The target is a band gap of 2.1 eV, within 0.1 eV. The candidates are 12 crystals that contain selenium. Each run uses GLLB-SC in GPAW on one candidate. Atomic positions and cells were relaxed beforehand with LDA.

The mean atomic mass is known for all candidates. The table lists it.

| candidate | structure | mean atomic mass (u) |
|---|---|---|
| CuBiSeO | P4/nmm | 92 |
| MgHgSe2 | R3m | 96 |
| TlBiTeSe | R3m | 155 |
| Zn3CdSe3S | R3m | 72 |
| ZnPbTeSe | P3m1 | 120 |
| ZnCdSe2 | P3m1 | 84 |
| Sc2GeTe3Se | Imm2 | 89 |
| MgCdSe2 | P3m1 | 74 |
| SbAs5Te5Se4 | Cm | 97 |
| ZrHfSe4 | Pmmn | 98 |
| ZnCd3Se2S2 | Cmm2 | 78 |
| MgZn3Cd2Se6 | P31m | 77 |

The choice of candidates is guided by earlier results. For crystals that contain selenium, those with a higher mean atomic mass mostly have a smaller band gap.

ZrHfSe4 is calculated first. It gives 0.9 eV. Too low a value calls for a lower mean atomic mass. The next candidate is Zn3CdSe3S, at 72 u. The result is 2.4 eV. A linear estimate gives about 77 u for the mean atomic mass. Among the remaining crystals, MgZn3Cd2Se6 at 77 u is nearest. It gives 2.3 eV. A linear estimate from the last two results gives a mean atomic mass of about 87 u. The closest remaining candidate is Sc2GeTe3Se, with 89 u. Its result is 0.5 eV. A straight line through the last two results puts the target at a mean atomic mass of about 78 u. Among the remaining candidates, ZnCd3Se2S2 comes nearest, at 78 u. It gives 2.1 eV. The result matches the target of 2.1 eV within the tolerance. The search ends with this crystal.